Which of the crystals that contain indium has the wanted band gap?

This example searches 10 crystals that contain indium for a band gap of 2.19 eV, within 0.10 eV. Using VASP 6.6.1 with G0W0@PBE, we calculate the candidates one by one. These calculations start from structures that had been relaxed with LDA, not with the method used for the values themselves. We start from the mean atomic mass, which is known for all candidates. It is listed here:

```
candidate  structure  mean atomic mass (u)
ScGaIn2O6         R3                  44.0
Al2GaInP4         Pm                  45.3
AlInP2        Pmc2_1                  50.9
Sc2AlInN4       P2/m                  36.0
GaInN2        Pmn2_1                  53.1
In3AsP2         Imm2                  80.2
Al2GaInO6         R3                  33.5
AlIn3O6           R3                  46.7
LiInO2      P6_3/mmc                  38.4
AlGaIn2O6         R3                  42.2
```

The choice is guided by earlier results for crystals that contain indium. In these, a higher mean atomic mass mostly comes with a smaller band gap.

The first candidate is GaInN2, with a band gap of 1.17 eV. As the value falls short of the target, a crystal with a lower mean atomic mass is chosen next. This is AlGaIn2O6, at 42.2 u, and the result is 4.08 eV. A linear estimate from the two most recent results suggests a mean atomic mass of roughly 49.3 u. The closest candidate left is AlInP2, at 50.9 u, which yields 2.18 eV. This matches the target within the tolerance, so this crystal is the one we were looking for.